Computational screening of crystals that contain sulfur by band gap

Among 15 crystals that contain sulfur, we search for one with a band gap of 2.255 eV within 0.100 eV. Candidates are computed one by one using LAK in VASP. Crystal structures were relaxed beforehand with r2SCAN.

The table below lists the known mean atomic mass of every candidate.

| candidate | mean atomic mass (u) |
|---|---|
| HfPbSb2S2 (P4mm) | 115.56 |
| Mg7SeS6 (Imm2) | 31.53 |
| K2MnS2 (Ibam) | 39.45 |
| Nb2Mo2SeS5 (Pm) | 61.70 |
| Mg4SnSe3S2 (R-3m) | 51.70 |
| Na2S (antifluorite) | 26.01 |
| BaTiS3 (P6_3/mmc) | 56.28 |
| Ga2S3 (Imm2) | 47.13 |
| Hf2CS (P6_3/mmc) | 100.26 |
| InSnPS6 (R3) | 50.76 |
| TaVS5 (I4mm) | 56.03 |
| MgIn4CdS8 (F-43m) | 60.89 |
| InTlAg2S4 (I-4) | 82.90 |
| AgGaS2 (Pmn2_1) | 60.43 |
| ZrTiS4 (P-4m2) | 44.56 |

Among crystals that contain sulfur, a higher mean atomic mass has mostly gone with a smaller band gap in earlier results. The choice of candidates follows this trend. Starting with TaVS5 yields 0.000 eV. A lower mean atomic mass is needed, and Na2S (26.01 u) is calculated next, returning 3.312 eV. A straight line through the last two results puts the target at a mean atomic mass of about 35.59 u. Closest among those left is K2MnS2 (39.45 u), which gives 2.201 eV. Matching the target of 2.255 eV, this crystal is the one sought, found after three runs.